**Locating a crystal of a given ionisation energy among films with (010) faces**

Which of 14 films with (010) faces reaches an ionisation energy of 4.926 eV within 0.080 eV? We answer this by calculating each candidate in turn with SCAN in VASP 6.6.1. The structures come from a prior relaxation with PBE.

From earlier calculations, the band gap of each candidate is known:

| candidate | crystal structure | film | band gap (eV) |
|---|---|---|---|
| GeSnN2(010) | Ima2 | 11.7 Å | 0.8 |
| MgSiN2(010) | Pna2_1 | 16.2 Å | 3.5 |
| NaAlO2(010) | Pna2_1 | 7.1 Å | 3.5 |
| Sc3InN4(010) | P2_1/m | 6.5 Å | 1.1 |
| La2YSc3In3N9(010) | – | 7 Å, La at the surface | 1.6 |
| PbCO3(010) | Pnma | 5.2 Å | 4.1 |
| Ga5Sb2As3(010) | Cm | 4.2 Å | 1.3 |
| YScInN3(010) | – | 7 Å, Y at the surface | 1.6 |
| ZnAs(010) | Pbca | 11.0 Å | 1.0 |
| Zn2Cd3TeSe4(010) | Cm | 4.3 Å | 2.3 |
| AlGa2As2P(010) | Imm2 | 8.0 Å | 1.3 |
| MgMnS2(010) | Cm | 7.3 Å | 1.5 |
| BeCd2Se2S(010) | Imm2 | 6.1 Å | 1.7 |
| YSc3Al2In3N9(010) | – | 7 Å, Al at the surface | 1.0 |

Earlier work on films with (010) faces shows the ionisation energy mostly rising together with the band gap, so candidates with a larger band gap are expected to have a higher ionisation energy.

1. Our first calculation, on NaAlO2(010), returns 5.986 eV.
2. Too high. The next candidate, Zn2Cd3TeSe4(010), has a smaller band gap (2.3 eV) and yields 5.939 eV.
3. The result exceeds the target. We therefore pick ZnAs(010), whose band gap is smaller at 1.0 eV, and obtain 4.942 eV.

It is the crystal the search is after, so no further candidate is checked.